Which share of Ga replaced by In puts the density of Sc3Al3Ga5BN12 (P31m) at 4.959 g/cm³, within 0.030 g/cm³? Calculations with r2SCAN in the unnamed plane-wave code settle it. Runs are only available at 0, 40, 60, 80 and 100 %.

At 40 % the result is 4.845 g/cm³. That is too low, and one run doesn't tell which way to go, so I tried 60 %: 4.955 g/cm³. This is within the tolerance, and the search is done.